The target is an elastic constant C44 of 22 GPa, within 2 GPa. The candidates are 10 crystals of three elements. One candidate at a time is calculated with PET-MAD-S 1.6 in UPET.

The table below lists one value per candidate. That value is the mean nearest-neighbour distance, taken from earlier calculations.

| candidate | mean nearest-neighbour distance (Å) |
|---|---|
| Sr2CdPt (R3m) | 3.00 |
| Tl2BrCl (P4/mmm) | 3.38 |
| SiGeSn2 (R3m) | 2.60 |
| Cd5TeS4 (R3m) | 2.57 |
| Hf3CN2 (P-3m1) | 2.26 |
| Al6CuPt2 (P-3m1) | 2.53 |
| Ga3InSb4 (P-4m2) | 2.69 |
| Ru4SiSn3 (R3) | 2.51 |
| Mg3GaN (Pm-3m) | 2.31 |
| CuAu2Sn3 (P-3m1) | 2.72 |

Among crystals of three elements, a larger mean nearest-neighbour distance mostly goes with a lower elastic constant C44. This rule comes from earlier results. It is used to pick the next candidate.

The search starts with Tl2BrCl. The result is 6 GPa. The value is too low. The search moves to a smaller mean nearest-neighbour distance. For Sr2CdPt, with 3.00 Å, the result is 14 GPa. The linear estimate from the last two results is a mean nearest-neighbour distance of roughly 2.62 Å. SiGeSn2, with 2.60 Å, is the closest of those left, and its result is 22 GPa. The result for SiGeSn2 is 22 GPa. This satisfies the target. In total, three runs were needed.